## Matching a wanted longitudinal speed of sound within a set of crystals of space group R-3

Which of these 11 crystals of space group R-3 has a longitudinal speed of sound of 8.048 km/s, within 0.200 km/s? To find out, we calculate the longitudinal speed of sound candidate by candidate, with SevenNet-l3i5 in SevenNet. Below, the candidates are listed with their mean atomic mass, which we know beforehand.

| candidate | mean atomic mass (u) |
|---|---|
| Al3GaO6 | 25 |
| HfZnIn2O6 | 57 |
| Al3InO6 | 29 |
| CaSc2SnO6 | 34 |
| CdPtCl6 | 65 |
| La2SnPbO6 | 70 |
| ZnIn2GeO6 | 46 |
| CoCu5Sn6 | 91 |
| Li2NbSbO6 | 32 |
| Al3GaSe6 | 62 |
| Al3GaS6 | 34 |

For crystals of space group R-3, earlier results suggest a simple trend: the mean atomic mass and the longitudinal speed of sound tend to move in opposite directions, so a higher mean atomic mass mostly means a lower longitudinal speed of sound. We let this trend guide the search. The calculation for Al3GaSe6 comes first and gives 4.155 km/s. This is too low, so we turn to a crystal with a lower mean atomic mass: Al3GaO6, whose mean atomic mass is 25 u. It gives 8.666 km/s. The last two results give a linear estimate. The target should lie at a mean atomic mass of about 30 u. Among those left, Al3InO6 is closest at 29 u. It yields 8.049 km/s. This crystal is the one we were looking for, so the search ends here.